### Finding the right biaxial strain in the (10-10) plane for a chosen volume per atom in Zr3Hf2C5 (R-3m)

The question here is which biaxial strain in the (10-10) plane brings the volume per atom of Zr3Hf2C5 (R-3m) to 12.937 Å³, within 0.020 Å³. We answer it with PET-OMat-S calculations in UPET 0.3.1. Results can be obtained for -1, -0.5, 0, +0.5 and +1 % and nothing in between.

We start at 0 % and get 12.841 Å³. Physics gives a clear hint here, since stretching a crystal usually gives it more volume. As the value so far is too low, the next step is +0.5 %, which yields 12.935 Å³. That is close enough, and the search ends.